The question is at which biaxial strain in the (001) plane the volume per atom of W2MoO9 (Cmmm) reaches 15.792 Å³, within 0.030 Å³. We answer it with PBE calculations in VASP 6.6.1. The available runs are at 0, +0.75, +1.5 and +2.25 % only.

At +2.25 % the result is 16.000 Å³. The current value is too high, and stretching a crystal usually gives it more volume. So the next run uses +1.5 %. The result is 15.779 Å³. That is inside the tolerance. No further runs are needed. Exactly 15.792 Å³ lies, by interpolation, at about +1.544 %.